We look for an elastic constant C11 of 311.0 GPa, within 10.0 GPa, among 13 crystals that contain gallium. The elastic constant C11 is calculated with r2SCAN in the unnamed code, one candidate at a time.

Earlier calculations give the mean nearest-neighbour distance of each candidate. Here they are.

```
candidate  structure  mean nearest-neighbour distance (Å)
GaBP2           P3m1                                2.083
AlGa3P4        P-4m2                                2.363
Ga2AsP         P-4m2                                2.393
ScGaO3           R3c                                1.957
GaAs        wurtzite                                2.451
AlGaCu2O4       R-3m                                1.878
AlGa5SbP5       P3m1                                2.387
Al5GaN6         P31m                                1.892
MgGaInTe4        I-4                                2.692
GaAlAs2       P4/mmm                                2.646
AlGaIn2O6         R3                                1.974
AlGa2       fluorite                                2.660
YAlGaInO6         R3                                1.965
```

To choose, we use what earlier results show for crystals that contain gallium. Those with a larger mean nearest-neighbour distance mostly have a lower elastic constant C11. First candidate: AlGa3P4. Its elastic constant C11 is 173.5 GPa. The result is too low. We move to a smaller mean nearest-neighbour distance and take AlGaIn2O6 (R3) (1.974 Å). It gives 371.8 GPa. A linear estimate through the last two points gives a mean nearest-neighbour distance of about 2.093 Å. Among the remaining crystals, GaBP2 is nearest (2.083 Å). We get 223.2 GPa. So far the results point to a window. The wanted crystal should have its mean nearest-neighbour distance between 1.974 Å and 2.083 Å. That follows from the data and from the rule we searched by. But no untried candidate sits in that window, so the search closes empty. Closest so far: AlGaIn2O6 (R3), with 371.8 GPa.